Matching a target band gap within crystals of three elements

Problem: from 13 crystals of three elements, find a crystal with a band gap of 4.812 eV (tolerance 0.200 eV). The band gap is computed with G0W0@r2SCAN in VASP 6.6.1 for one candidate at a time. The structures were not relaxed with the method used here but were obtained earlier with PBEsol. For all candidates the mean atomic mass is known in advance:

| candidate | structure | mean atomic mass (u) |
|---|---|---|
| ScIn3C3 | P6_3/mmc | 60.8 |
| Cs2PtCl6 | Fm-3m | 74.8 |
| InBN2 | P3m1 | 38.4 |
| LiTaS3 | R3c | 56.8 |
| HfSi5N8 | I-4 | 30.8 |
| CsPbBr3 | cubic perovskite | 116.0 |
| Na7LiO8 | C2/m | 18.5 |
| AlAgO2 | I-42d | 41.7 |
| ZrSi3O8 | Cmmm | 25.3 |
| Ca2MgO3 | Immm | 25.4 |
| ZrSi5N8 | I-4 | 24.6 |
| Ca2MgS3 | Immm | 33.4 |
| Al2BAs3 | Imm2 | 48.3 |

For crystals of three elements, earlier results suggest that a higher mean atomic mass usually comes with a smaller band gap, so the choice follows that trend.

The calculation for ScIn3C3, the first candidate, gives a band gap of 0.992 eV. The result is below the target. The next candidate should have a lower mean atomic mass, and Na7LiO8 (mean atomic mass 18.5 u) gives 5.300 eV. Linear estimate from the last two results: the target should lie at a mean atomic mass near 23.3 u. The closest remaining candidate is ZrSi5N8, with 24.6 u. Its result is 4.721 eV. The search ends here after three runs: this crystal meets the target.